# Finding the biaxial strain in the (0001) plane at which CrSe2 (CdI2 type) reaches a target in-plane stress

For CrSe2 (CdI2 type), which biaxial strain in the (0001) plane brings the in-plane stress to 1.93 GPa, within 0.20 GPa? We calculate it with rev-vdW-DF2, using VASP. Only -1.5, -0.75, +0.75 and +1.5 % are possible settings for a run here.

Run one, at +0.75 %: 0.90 GPa.

The current value is too low, and more stretching needs more tensile stress. So the next run uses +1.5 %. The result is 1.79 GPa.

That meets the target: +1.5 %, with 1.79 GPa, after two runs.